This search looks among 12 crystals of 5 elements for a maximum zone-centre phonon frequency without LO shift of 725 cm⁻¹ within 20 cm⁻¹. Each candidate is calculated in turn with r2SCAN in the unnamed plane-wave code. Listed here is mean nearest-neighbour distance for the candidates, as found in earlier calculations.

```
candidate           mean nearest-neighbour distance (Å)
BaLiBiTeO6 (F-43m)                                 2.11
ScAlCu2SeS3 (P1)                                   2.31
LiLaZrTiO6 (P2/m)                                  2.09
BaLiAgGeSe4 (I-4)                                  2.56
SrTiSnPbO6 (Pmm2)                                  2.07
MgAu2SiSe3S (Cm)                                   2.31
ZnAu2SnSe3S (Cm)                                   2.43
Li2ZnGeTe2Se2 (P1)                                 2.49
Ca3LiMgB3N6 (R-3m)                                 1.72
NaCdAgSiS4 (I-4)                                   2.31
BaSrHfTiO6 (F-43m)                                 2.16
CaMg2ZnCd2Se6 (Cm)                                 2.57
```

For crystals of 5 elements, earlier results indicate that maximum zone-centre phonon frequency without LO shift mostly falls where mean nearest-neighbour distance is larger. The search uses this to pick candidates.

1. For the first candidate, Li2ZnGeTe2Se2, the maximum zone-centre phonon frequency without LO shift comes out at 357 cm⁻¹.
2. The value lies below the target. A candidate with a smaller mean nearest-neighbour distance is needed. ScAlCu2SeS3, at 2.31 Å, gives 432 cm⁻¹.
3. Since the result is too low, BaLiBiTeO6 is chosen next for its smaller mean nearest-neighbour distance of 2.11 Å, and it gives 736 cm⁻¹.

That matches 725 cm⁻¹ closely enough, so the search stops after three runs.